We searched for the pressure that brings the elastic constant C11 of CaSe (rock salt) to 147.08 GPa within 4.00 GPa, using PBEsol in VASP. The possible settings are 0, 1, 2 and 4 GPa, and no others.

Starting at 0 GPa, we obtain 118.38 GPa. Since the first run was already at an end of the range and came out too low, all remaining settings lie on one side. 2 GPa is next and gives 139.01 GPa. Continuing in the same direction to 4 GPa gives 158.98 GPa, since the last step was not enough. Neither 2 GPa nor 4 GPa, which are neighbours among the available settings, gives a result within tolerance, although 147.08 GPa lies between the two. The nearest result is 139.01 GPa, from 2 GPa. Interpolating linearly gives about 2.8 GPa.